Identifying a crystal with a specified electron affinity among films with (100) faces that contain oxygen

We sought the crystal among 8 films with (100) faces that contain oxygen whose electron affinity is 2.943 eV, within 0.100 eV. The electron affinity was calculated for one candidate at a time with PBEsol in VASP 6.6.1. Structural relaxation was carried out earlier with a separate method, PBE.

The table below lists the band gap of each candidate, taken from earlier calculations.

| candidate | crystal structure | film | band gap (eV) |
|---|---|---|---|
| HfTiO4(100) | Pmn2_1 | 7.8 Å | 3.8 |
| HfO2(100) | P4_2/nmc | 9.0 Å | 3.1 |
| HfSnO4(100) | P-42_1m | 9.7 Å | 2.3 |
| SiGeO4(100) | Cmmm | 9.2 Å | 2.2 |
| Lu2Si3N4O3(100) | P-42_1m | 3.8 Å | 2.4 |
| ScAlO3(100) | C2/m | 12.5 Å | 4.1 |
| SiO2(100) | Pna2_1 | 10.3 Å | 2.3 |
| ZrHfO4(100) | I-4m2 | 6.0 Å | 3.6 |

Earlier results for films with (100) faces that contain oxygen show that those with a larger band gap mostly have a smaller electron affinity. This trend guides the choice of candidates. The first candidate was HfO2(100), with an electron affinity of 1.997 eV. With the result below the target, we turned to Lu2Si3N4O3(100), whose band gap of 2.4 eV is smaller. It yielded 2.879 eV. It is therefore the crystal that was looked for. The search required two runs.